Which of 15 films with (100) faces that contain oxygen has an ionisation energy of 3.0 eV, within 0.2 eV? Each candidate is calculated in turn. The calculations use r2SCAN in VASP. Earlier calculations give the band gap of each candidate. The table lists them.

\begin{tabular}{lrrr}
\hline
candidate & crystal structure & film & band gap (eV) \\
\hline
SnO2(100) & rutile & 4.8 Å & 2.321 \\
TiGeO4(100) & P-42\_1m & 4.6 Å & 3.567 \\
NbVBi2O8(100) & I-4m2 & 7.4 Å & 3.426 \\
NaNiO2(100) & C2/m & 10.0 Å & 0.249 \\
TiO2(100) & rutile & 6.9 Å & 2.544 \\
RbO(100) & Immm & 12.5 Å & 1.490 \\
ZnO(100) & P4\_2/mnm & 11.0 Å & 1.403 \\
ZrHfO4(100) & Cmmm & 13.7 Å & 4.153 \\
Ba2Sr2P2O(100) & I4/mmm & 4.8 Å & 0.941 \\
SnSiO4(100) & P-42\_1m & 9.1 Å & 2.667 \\
LaZnSbO(100) & P4/nmm & 8.4 Å & 0.762 \\
BaZrO3(100) & I4/mcm & 11.9 Å & 4.033 \\
CaSO4(100) & Cmcm & 3.5 Å & 5.889 \\
YClO(100) & P4/nmm & 3.9 Å & 5.639 \\
SrBiClO2(100) & Cmcm & 11.4 Å & 2.064 \\
\hline
\end{tabular}

Earlier results for films with (100) faces that contain oxygen show a trend. Those with a larger band gap mostly have a higher ionisation energy. This guides the choice. The rule applies only to films with (100) faces that contain oxygen.

The opening candidate is CaSO4(100), with a result of 7.5 eV.

Too high. The next pick is TiO2(100), whose band gap is smaller, at 2.544 eV. The result is 8.1 eV.

The value for TiO2(100) lies further off than before. Other things besides the band gap matter. The search proceeds. As the result exceeds the target, the next candidate should have a smaller band gap. LaZnSbO(100), with 0.762 eV, gives 3.1 eV.

That is the crystal looked for. No further candidates are needed.